**Locating a desired lattice parameter c among crystals of space group Pmn2_1 that contain tin**

We screened 15 crystals of space group Pmn2_1 that contain tin for a lattice parameter c of 6.07 Å, within 0.07 Å, by calculating one candidate at a time with PBEsol in the unnamed code. The table below gives the known mean atomic mass of each candidate.

```
candidate  mean atomic mass (u)
NiAg2Sn                    98.3
NiSnSb                     99.7
AuSnSb                    145.8
Li2CdSnS4                  46.7
MgSnO2                     43.8
VSnO4                      38.9
CuSnSb                    101.3
ZnAg2SnS4                  66.0
ZrTiSn2                    94.1
Ge7Sn                      78.4
GeSn2C                     80.5
CoAgSn2                   101.1
SiGe2Sn                    73.0
HfSnO4                     60.2
CuAg2Sn                    99.5
```

Among crystals of space group Pmn2_1 that contain tin, a higher mean atomic mass had mostly gone with a larger lattice parameter c in earlier results, and this was used to select the next candidate.

First, 4.81 Å was obtained for HfSnO4.

The result fell short of the target, so a candidate with a higher mean atomic mass was calculated next. For CoAgSn2, with 101.1 u, the result was 6.09 Å.

This crystal was therefore identified as the one sought, and the search ended after two runs.